Problem: at which pressure does the mean nearest-neighbour distance of La2O3 (P-3m1) reach 2.385 Å, to within 0.002 Å? We answer this with PBEsol calculations in VASP 6.6.1. Keep in mind that calculations are available only at 0, 2.5, 5, 7.5 and 10 GPa, so the answer has to be one of these settings.

The calculation at 0 GPa comes out at 2.418 Å. So far the result is too high. Recall that pressure usually brings the atoms closer together. Following that, we try 5 GPa next and obtain 2.395 Å. Drawing a straight line through the last two results, we expect the target at about 7.2 GPa. The nearest setting we can use is 7.5 GPa, and it gives 2.385 Å. This meets the target of 2.385 Å within the tolerance, so no further runs are needed.

To close, the table shows all runs in the order in which they were made.

| pressure (GPa) | mean nearest-neighbour distance (Å) |
|---|---|
| 0 | 2.418 |
| 5 | 2.395 |
| 7.5 | 2.385 |